Screening crystals that contain tin for a particular minimum direct gap

One at a time, 8 crystals that contain tin are examined with vdW-DF in SIESTA to find a crystal whose minimum direct gap comes to 0.5 eV, within 0.1 eV. The atomic positions and cell shapes come from a prior relaxation at the PBE level.

As a guide, the following table gives the mean atomic mass of each crystal, already known.

| candidate | structure | mean atomic mass (u) |
|---|---|---|
| Sr2HfSnO6 | I4/m | 56.84 |
| Sn2SeS | Pmn2_1 | 87.11 |
| MgCdSn2O6 | R3 | 47.01 |
| ZrSn2Pb3O9 | Pmm2 | 72.95 |
| SnPb4SeS4 | I4mm | 115.47 |
| HfSiGeSnO8 | Cm | 43.83 |
| Ge2SnTe2Se | P3m1 | 99.69 |
| Sr2ZrSnO6 | Amm2 | 48.12 |

Earlier results for crystals that contain tin show that those with a higher mean atomic mass mostly have a smaller minimum direct gap, and this guides the choice among the candidates.

For ZrSn2Pb3O9, the first crystal examined, the result is 1.7 eV. With the value above the target, Sn2SeS is chosen for its higher mean atomic mass of 87.11 u. Its result is 1.2 eV. Linear estimation gives a mean atomic mass of about 106.93 u for the target. Among the candidates left, Ge2SnTe2Se lies nearest at 99.69 u, and its result is 0.7 eV. Too high, then. Moving to a higher mean atomic mass leads to SnPb4SeS4 (115.47 u), for which the calculation returns 0.5 eV. That matches the target of 0.5 eV, so this crystal is the one being looked for.